## Dependence of the lattice parameter a of BN (zinc blende) on pressure

For BN (zinc blende), the pressure is sought at which the lattice parameter a comes to 3.594 Å, with a tolerance of 0.001 Å. The runs are GFN1-xTB calculations performed in tblite. Runs can be performed at 0, 2, 4 and 6 GPa and at no other settings.

The first run, at 0 GPa, gives 3.612 Å.

The current value is too high. It is known that pressure usually shortens the lattice parameters. The search therefore moves to 2 GPa, which yields 3.606 Å.

A straight line through the last two runs reaches the target at about 6.0 GPa. The nearest available setting, 6 GPa, gives 3.594 Å.

Since this is within the tolerance, the search terminates here, having required three runs.